We sought, among 11 crystals that contain gallium, one with a cohesive energy of 5.11 eV/atom, within 0.09 eV/atom. The cohesive energy was calculated for one candidate at a time, using r2SCAN in VASP. Each candidate's mean atomic mass, known in advance, appears in the table below.

| candidate | structure | mean atomic mass (u) |
|---|---|---|
| GaAlN2 | Pmc2_1 | 31.18 |
| LiGaO2 | R3m | 27.17 |
| GaAs | wurtzite | 72.32 |
| GaP | wurtzite | 50.35 |
| GaSb | zinc blende | 95.74 |
| GaAgSe2 | P-4m2 | 83.88 |
| Li3Al2GaO6 | Cm | 20.04 |
| GaAgO2 | P3m1 | 52.40 |
| Ga2Te3 | Imm2 | 104.45 |
| GaAgO2 | R-3m | 52.40 |
| GaP | zinc blende | 50.35 |

For crystals that contain gallium, earlier results indicate that the cohesive energy is mostly lower where the mean atomic mass is higher. This served as a guide in the search. We began with GaSb, whose cohesive energy comes out as 2.92 eV/atom. The result falls short of the target. Moving to a lower mean atomic mass, we calculated Li3Al2GaO6 (20.04 u) and obtained 5.09 eV/atom. With this result within the tolerance, the crystal meets the target of 5.11 eV/atom, and no further candidates were examined.